Which of 8 crystals of space group I4/mmm has a basal-plane phonon-limited resistivity at 300 K of 6.0 μΩ cm within 0.5 μΩ cm? To answer this, candidates were calculated one after another using PBEsol as implemented in the unnamed code. The Drude plasma energy of each candidate, as known from earlier calculations, is listed in the table below.

```
candidate  Drude plasma energy (eV)
LaCo2B2                         3.9
Cu2Pd                           6.6
Hf3C2N                          5.7
Cu3Ag                           8.8
Zr3C2N                          5.3
W3Mo2                           7.8
CuAg3                           8.9
Ti3C2N                          5.2
```

Among crystals of space group I4/mmm, a higher Drude plasma energy has in earlier results mostly gone with a lower basal-plane phonon-limited resistivity at 300 K. The selection of candidates was guided accordingly.

For CuAg3, taken first, the result is 2.1 μΩ cm.

As the result falls short of the target, we turned to W3Mo2, whose Drude plasma energy is lower (7.8 eV). The calculated value is 5.7 μΩ cm.

The search thus ends with this crystal, whose value agrees with the target of 6.0 μΩ cm within the tolerance.